We search 11 films that contain oxygen for an ionisation energy of 3.82 eV, within 0.20 eV. One candidate is calculated at a time, with r2SCAN in the unnamed plane-wave code.

Earlier calculations provide the mean nearest-neighbour distance for all candidates, as listed here.

| candidate | crystal structure | film | mean nearest-neighbour distance (Å) |
|---|---|---|---|
| ThTi2O6(010) | C2/m | 3.8 Å | 1.858 |
| HfSiO4(110) | I4_1/amd | 7.0 Å | 1.715 |
| MgO(110) | rock salt | 22.3 Å | 2.072 |
| KSbO3(10-11) | R-3 | 4.5 Å | 2.070 |
| InCu3O2(0001) | R-3m | 13.0 Å | 1.929 |
| LaGdO3(11-20) | – | 7 Å, La at the surface | 2.279 |
| NaIO4(001) | I4_1/a | 8.5 Å | 1.889 |
| SrHfO3(001) | Pnma | 5.7 Å | 2.073 |
| Ag2SeO4(001) | Fddd | 6.3 Å | 1.866 |
| In2WO6(001) | P4_2/mnm | 9.6 Å | 1.959 |
| GaBiTeO6(11-20) | P312 | 7.8 Å | 1.924 |

Among films that contain oxygen, a larger mean nearest-neighbour distance mostly goes with a lower ionisation energy. Earlier results show this, and the search uses it.

The search begins with ThTi2O6(010), which gives 7.25 eV. The result is above the target. Next is LaGdO3(11-20), whose mean nearest-neighbour distance is larger, at 2.279 Å. It gives 3.73 eV. This crystal is the match. The search took two runs.